### AlInAsP (P3m1): the biaxial strain in the (0001) plane for a given mean nearest-neighbour distance

At which biaxial strain in the (0001) plane does the mean nearest-neighbour distance of AlInAsP (P3m1) reach 2.448 Å, within 0.001 Å? Calculations with PET-OMAD-S in UPET answer this. Runs are possible only at -2.4, -1.6, -0.8 and 0 %.

The search starts at 0 %. The result is 2.473 Å. So far the value is too high. It is known that stretching a crystal usually moves its atoms apart. This points to −1.6 % as the next setting. The result is 2.456 Å.

Joined by a straight line, the last two runs reach the target at about −2.35 %. So the next run is at −2.4 %, the nearest setting available. It gives 2.448 Å. The result is close enough to the target. No further runs are needed.